**Finding a target elastic constant C44 among crystals of space group P-62m**

Finding which of the 13 crystals of space group P-62m has an elastic constant C44 of 115 GPa, within 7 GPa, meant calculating the candidates one after the other, which I did with r2SCAN in the unnamed plane-wave code. The table below lists the volume per atom of each candidate, taken from earlier calculations.

| candidate | volume per atom (Å³) |
|---|---|
| Fe6Ge2B | 11.4 |
| YAgSi | 20.0 |
| Zr12MnNiTe4 | 21.2 |
| Mg3ZnIn2 | 21.7 |
| Ta2WN3 | 11.2 |
| Ta2VN3 | 10.8 |
| YAgGe | 20.7 |
| ThK2F6 | 15.8 |
| TaN | 11.4 |
| TaW2N3 | 10.4 |
| Fe6Ge2C | 11.1 |
| ThRb2F6 | 17.3 |
| TaMo2N3 | 10.3 |

Since earlier results for crystals of space group P-62m show that a larger volume per atom mostly comes with a lower elastic constant C44, I let this guide the choice.

The search began with YAgSi, at 71 GPa. This was too low, which called for a smaller volume per atom. I chose ThRb2F6 at 17.3 Å³, and the result was 16 GPa. ThRb2F6 did not behave as the rule of thumb suggested and moved the result away from the target. Evidently the volume per atom is not the whole story, and I kept going. Since the result was below the target, I moved to TaMo2N3, with a smaller volume per atom of 10.3 Å³, and got 129 GPa. From a straight line through the last two results I estimated a volume per atom of about 11.2 Å³, and Ta2WN3, at 11.2 Å³, was the closest one still untried. Its result was 163 GPa. The rule of thumb failed for Ta2WN3, whose result lay further from the target, so the volume per atom alone does not settle it. The search continued from that point. Being too high, the result pointed to a crystal with a larger volume per atom. That was ThK2F6, at 15.8 Å³, with a result of 18 GPa. To bring the value up, the next candidate needed a smaller volume per atom, so I took Fe6Ge2B (11.4 Å³), which gave 110 GPa. That matches 115 GPa, so this crystal is the one the search was after.